This search looks for a crystal with a longitudinal speed of sound of 5.3 km/s, within 0.1 km/s, among 12 crystals of three elements. Each candidate is calculated separately with PBEsol as implemented in VASP.

Earlier calculations give the following values of mean nearest-neighbour distance for the candidates.

```
candidate     structure  mean nearest-neighbour distance (Å)
Ba4Se3S           Pm-3m                               3.2495
CoSiGe           P4/nmm                               2.3445
K8TeSe3           Pm-3m                               3.3349
Sc3MnS4           Pm-3m                               2.5645
TiTaGe2            Amm2                               2.6994
Al3SbP2            P3m1                               2.4139
GaInO3              R3c                               1.9796
LiBiTe2            R-3m                               3.0229
ScInNi2         Heusler                               2.6788
Al2GaN3           P-3m1                               2.0421
Li2SeO4            Cmcm                               1.7605
TaNiSi     half-Heusler                               2.4295
```

Earlier results for crystals of three elements show that those with a larger mean nearest-neighbour distance mostly have a lower longitudinal speed of sound. This guides the choice of candidates.

TiTaGe2 is calculated first. Its longitudinal speed of sound is 4.8 km/s. This is below the target, so a crystal with a smaller mean nearest-neighbour distance is taken next: Sc3MnS4, with a mean nearest-neighbour distance of 2.5645 Å. It gives 6.7 km/s. A straight line through the last two results places the target at a mean nearest-neighbour distance of about 2.6639 Å. Of the remaining candidates, ScInNi2 comes closest, at 2.6788 Å, and gives 5.2 km/s. With this result the target of 5.3 km/s is met within the tolerance, and the search among the crystals ends here.